## Share of O replaced by F and the maximum atomic spin moment of NbVO4 (Imm2): locating a target value

The task is to find the share of O replaced by F at which NbVO4 (Imm2) has a maximum atomic spin moment of 1.634 μB. A deviation of 0.070 μB is allowed. Each run is a calculation with PBEsol, done in Quantum ESPRESSO. The runs can be done at 0, 6.25, 12.5 and 25 %. No other settings are possible.

At 25 %, the first calculation gives 1.758 μB.

The first run used a setting at one end of the range, and its value is too high. Only settings on one side remain. The next run uses 12.5 %. It gives 1.417 μB.

Compare the neighbouring settings 12.5 % and 25 %. One result lies above 1.634 μB and one below. Neither is within the tolerance, so no setting fits. The nearer result belongs to 25 %: 1.758 μB. A straight line between them meets the target at about 20.5 %.